This search goes through 9 crystals with the zinc-blende structure until one reaches a band gap of 3.10 eV within 0.10 eV. Calculations use B3LYP in PySCF, one candidate at a time. Structures come from an earlier relaxation with r2SCAN. The table below lists the known mean atomic mass for every candidate.

| candidate | mean atomic mass (u) |
|---|---|
| GaAs | 72 |
| AlSb | 74 |
| HgTe | 164 |
| SiC | 20 |
| AlP | 29 |
| HgSe | 140 |
| HgS | 116 |
| SiSn | 73 |
| BAs | 43 |

Previous results for crystals with the zinc-blende structure show mean atomic mass and band gap moving in opposite directions in most cases, with a higher mean atomic mass usually paired with a smaller band gap. This guides the selection.

First, BAs is calculated, giving a band gap of 2.58 eV. Since the value is too low, we choose SiC, whose mean atomic mass is lower at 20 u. The result is 3.06 eV. This crystal matches the target of 3.10 eV, and the search ends after two runs.